We searched 11 crystals that contain niobium for an effective hole mass of 0.661 mₑ (tolerance 0.070 mₑ), calculating one candidate after another with r2SCAN in GPAW 26.7.0.

Previous calculations provide the band gap for every candidate, listed below.

```
candidate	structure	band gap (eV)
NbCu3S2O2	Cmm2	1.5
LuYTaNbO8	P2	4.0
NbCu3Se2S2	Cmm2	1.6
NbFeSb	half-Heusler	0.7
CsNbO3	Amm2	4.3
RbNbN2	R-3m	1.1
Ba3MgNb2O9	P-3m1	3.3
NaNbS2	P6_3/mmc	0.8
Nb2Pb3O8	C2	3.4
Lu3NbO7	Cmmm	3.0
YNbO4	Cmmm	2.7
```

Going by earlier results for crystals that contain niobium, candidates with a larger band gap should mostly have a larger effective hole mass, so the choice is made on that basis.

Starting with LuYTaNbO8, we obtain 1.796 mₑ. The value is too high, so the next candidate, NbCu3Se2S2, has a smaller band gap (1.6 eV). It yields 0.688 mₑ. So NbCu3Se2S2 is the answer, at 0.688 mₑ, found in two runs.